# Screening crystals of four elements for a target volume per atom

The question is which of 10 crystals of four elements has a volume per atom of 28.185 Å³, within 0.900 Å³. The volume per atom is calculated for one candidate at a time with optB88-vdW in SIESTA 5.4.2. The mean atomic mass is already known for every candidate and is listed below.

```
candidate         mean atomic mass (u)
Cd2SnPbP4 (I-4)                     84
ZnHg6Te6Se (R3m)                   151
GaInAsP (I-4m2)                     73
Cd3HgSeS3 (P3m1)                    89
Hf2TiNbS8 (Cmm2)                    63
GaInSbP (R3m)                       84
BaSrTi2O6 (I4mm)                    42
AlInAsP (Pmm2)                      62
HfNbW4C6 (P3m1)                     90
HgSnBiAs (R3m)                     151
```

The choice was guided by a trend seen in earlier results for crystals of four elements: a higher mean atomic mass mostly comes with a larger volume per atom.

For GaInAsP, taken as the first candidate, 25.584 Å³ is obtained.

To bring the result up, Cd2SnPbP4 was tried, having a higher mean atomic mass of 84 u. It gives 27.533 Å³.

This crystal meets the tolerance and is the one that was looked for.